At which biaxial strain in the (001) plane does TiO2 (P4_2/mnm) reach a volume per atom of 10.25 Å³, within 0.01 Å³? We answer this with r2SCAN+D3(BJ) calculations in the unnamed plane-wave code. The available settings are -1, -0.5, 0, +0.5 and +1 %, and runs are limited to these.

A first run at +1 % returns 10.46 Å³. So far the result is too high. Given that stretching a crystal usually gives it more volume, +0.5 % is the natural next step, and it gives 10.39 Å³. Linearly, the last two runs point to about -0.50 %. Running at -0.5 %, the nearest available, yields 10.25 Å³. This lies within the tolerance of the target, so the search ends after three runs.